Using VASP 6.6.1 with PBEsol, we search for the biaxial strain in the (001) plane at which BaSr2Sn3O9 (P4/mmm) has a volume per atom of 13.792 Å³, to within 0.030 Å³. Runs can be done at -1.6, -0.8, 0, +0.8 and +1.6 %, but not at any setting in between or beyond.

We start at -0.8 % and get 13.467 Å³.
Physics helps here: stretching a crystal usually gives it more volume. As the current value is too low, we move to +0.8 %. The result is 13.783 Å³.
This result is close enough, so no further runs are needed.